Finding the strain along [001] under uniaxial stress that gives Mg3ZnO4 (P4/mmm) the wanted density

We want to find the strain along [001] under uniaxial stress at which Mg3ZnO4 (P4/mmm) has a density of 4.432 g/cm³, give or take 0.004 g/cm³. To find it, we run PBEsol in GPAW. We can only run the calculation at a fixed set of settings, namely -4.5, -3, -1.5 and 0 %.

So first we try −1.5 %. That gives 4.463 g/cm³. The value so far is too high. We know that stretching a crystal usually lowers its density, so the next setting should lie on the side that corrects this. That points to 0 %, which gives 4.434 g/cm³. Since this is within the tolerance of the target value, there is no need for another run.